At which biaxial strain in the (001) plane does the volume per atom of HfTiPb2O6 (I4/m) reach 13.174 Å³, within 0.030 Å³? We answer this with PET-MAD-S 1.6+D3(BJ) calculations in UPET 0.3.1. The accessible settings are restricted to -1.6, -0.8, 0, +0.8 and +1.6 %.

The first run, at −1.6 %, gives 12.668 Å³. With the value too low, the next step follows from physics: stretching a crystal usually gives it more volume. Hence 0 %, giving 12.914 Å³. A straight line through the last two runs reaches the target at about +1.69 %. The nearest available setting, +1.6 %, gives 13.173 Å³. This is within tolerance, and the search ends.